### Finding the number of layers that sets the minimum direct gap of B4PN3 (R-3m)

We ask at which number of layers the minimum direct gap of B4PN3 (R-3m) reaches 4.698 eV, within 0.030 eV. HSE06@PBE calculations in GPAW answer this. Structural relaxation was done separately, with r2SCAN+D3(BJ). Calculations are available only at 1, 2, 3 and 5 layers.

Run one uses 5 layers and gives 4.053 eV. The search began at an end of the available settings. That result falls short of the target. The next candidate is 2 layers, on the only side left. It yields 4.380 eV. The change was in the right direction but too small. We go further, to 1 layer, and obtain 4.684 eV. This value is close enough to 4.698 eV. The search is complete after three runs.

The runs are summarized below in the order performed.

| layers | minimum direct gap (eV) |
|---|---|
| 5 | 4.053 |
| 2 | 4.380 |
| 1 | 4.684 |